Here we search 10 crystals that contain oxygen for a density of 4.733 g/cm³, to within 0.200 g/cm³. Each candidate is calculated in turn with PET-OMat-S, using UPET.

The mean atomic mass of each candidate is already known and is listed below.

| candidate | structure | mean atomic mass (u) |
|---|---|---|
| Ta2NbPO10 | Pm | 46.1 |
| Ba2SrTi3O9 | P4/mmm | 43.3 |
| CO2 | rutile | 14.7 |
| NaLiTa2O6 | R32 | 48.8 |
| MgOsO3 | R-3 | 52.5 |
| Na2PdGeO4 | P-3m1 | 36.1 |
| RbZr2FeO6 | Amm2 | 42.0 |
| SnO2 | Pa-3 | 50.2 |
| Sr2ZrHfO6 | I4/m | 54.1 |
| B6O | R-3m | 11.6 |

For crystals that contain oxygen, earlier data suggest the mean atomic mass and the density mostly rise together: a higher mean atomic mass usually means a higher density. This steers the search. We start with MgOsO3. Its density comes out at 8.062 g/cm³. The result is above the target. Moving to a lower mean atomic mass, we try Na2PdGeO4 (36.1 u), which gives 4.136 g/cm³. The last two results, taken on a straight line, suggest a mean atomic mass of roughly 38.6 u. Nearest to that among the rest is RbZr2FeO6 (42.0 u), giving 4.751 g/cm³. That is a match, which ends the search after three runs.